Tuning the density of BaZrAl2O6 (R32) by pressure

Target: a density of 5.85 g/cm³ for BaZrAl2O6 (R32), within 0.02 g/cm³. Variable: pressure. Method: SevenNet-l3i5 in SevenNet 0.13.0. The set of possible settings is fixed. It consists of 0, 3, 6 and 12 GPa.

At 0 GPa, the first run gives 5.64 g/cm³.
Because pressure raises the density and the current value is too low, the next setting to try is 3 GPa. This yields 5.75 g/cm³.
A straight line through the last two runs reaches the target at about 5.7 GPa. The nearest available setting is 6 GPa. It gives 5.85 g/cm³.
That meets the tolerance, and the search stops after three runs.